### Finding the share of Ge replaced by Si that gives Ni2PdPtGe4 (Pm) a chosen density

The question here is at which share of Ge replaced by Si the density of Ni2PdPtGe4 (Pm) reaches 8.6 g/cm³, to within 0.1 g/cm³. We answer it with MACE-MPA-0 calculations in MACE 0.3.16. The available settings are 0, 25, 50, 75 and 100 %. Any answer therefore has to be one of these values.

To start, we try 50 %, which gives 9.0 g/cm³.

We are above the target. To learn which way to go, we need a second run, and at 25 % it gives 9.4 g/cm³.

A straight line through the last two runs reaches the target at about 75 %. The nearest available setting is 75 %, which gives 8.6 g/cm³.

This meets the target: at 75 %, the value is 8.6 g/cm³. The search took three runs.